This search targets an entropy at 298 K of 45.5 J/(K·mol of atoms), within 0.2 J/(K·mol of atoms), for SnTe (rock salt). The variable is the pressure, and PBEsol calculations in Quantum ESPRESSO supply each value. Only the settings 0, 1.5, 3 and 6 GPa enter the calculations, so the answer must come from among them.

We begin at 3 GPa and obtain 47.2 J/(K·mol of atoms). This is too high, and a single run does not show which way to go, so a second run follows at 1.5 GPa. It gives 48.3 J/(K·mol of atoms).

A linear estimate places the target at about 5.3 GPa. Taking the nearest available setting, 6 GPa, we obtain 45.5 J/(K·mol of atoms). This meets the target of 45.5 J/(K·mol of atoms) within the tolerance, so no further runs are needed.